### Looking through crystals of space group Pmc2_1 for a given band gap

Among 10 crystals of space group Pmc2_1, which one has a band gap of 0.40 eV to within 0.05 eV? We calculate the band gap with rev-vdW-DF2 in VASP, taking one candidate at a time. As a starting point, earlier calculations supply the formation energy of each candidate, summarised below.

<table>
<tr><th>candidate</th><th>formation energy (eV/atom)</th></tr>
<tr><td>WMoP2I2</td><td>−0.0623</td></tr>
<tr><td>GePbS2</td><td>−0.5177</td></tr>
<tr><td>Ge4Te3Se</td><td>−0.1285</td></tr>
<tr><td>AgBS2</td><td>−0.2454</td></tr>
<tr><td>NaBS2</td><td>−0.7149</td></tr>
<tr><td>SrGeS2</td><td>−1.3703</td></tr>
<tr><td>WMoO6</td><td>−2.1485</td></tr>
<tr><td>WCl2O2</td><td>−1.7407</td></tr>
<tr><td>Pb2TeSe</td><td>−0.4519</td></tr>
<tr><td>CoNiSi2</td><td>−0.5384</td></tr>
</table>

We know from earlier results that, within crystals of space group Pmc2_1, a higher formation energy usually comes with a smaller band gap, and we let this guide the choice. Our first calculation is for WMoP2I2, and the result is 0.00 eV. We are below the target, so a crystal with a lower formation energy comes next. For GePbS2, with −0.5177 eV/atom, the value is 1.07 eV. A straight line through the last two results puts the target at a formation energy of about −0.2325 eV/atom. Of the candidates left, AgBS2 comes nearest, at −0.2454 eV/atom, and it gives 0.00 eV. From a straight line through the two latest results, the target should be near a formation energy of −0.3472 eV/atom. The nearest candidate left is Pb2TeSe, at −0.4519 eV/atom, with a result of 0.42 eV. The result agrees with the target within the tolerance, so the search ends with this crystal.